### Tuning the ionisation energy of SiGe (zinc blende) by thickness of a hydrogen-capped film with (110) faces

For SiGe (zinc blende), we seek the thickness of a hydrogen-capped film with (110) faces giving an ionisation energy of 5.152 eV, with a tolerance of 0.020 eV, from r2SCAN calculations carried out in VASP 6.6.1. The calculations start from structures previously relaxed with PBEsol. Calculations are available only at 3.9, 5.9, 7.9 and 9.8 Å.

The first run, at 9.8 Å, gives 4.671 eV. Starting from an extreme setting, the first run fell short of the target. With one side of the range excluded, 7.9 Å was chosen next and gave 4.738 eV. The last step went the right way, yet not far enough. A further run at 5.9 Å gives 4.868 eV. We continue in the same direction to 3.9 Å, since the previous step did not go far enough. This gives 5.162 eV. With this, the search for 5.152 eV is complete after four runs.

The following table summarizes all runs in the order in which they were carried out.

| thickness (Å) | ionisation energy (eV) |
|---|---|
| 9.8 | 4.671 |
| 7.9 | 4.738 |
| 5.9 | 4.868 |
| 3.9 | 5.162 |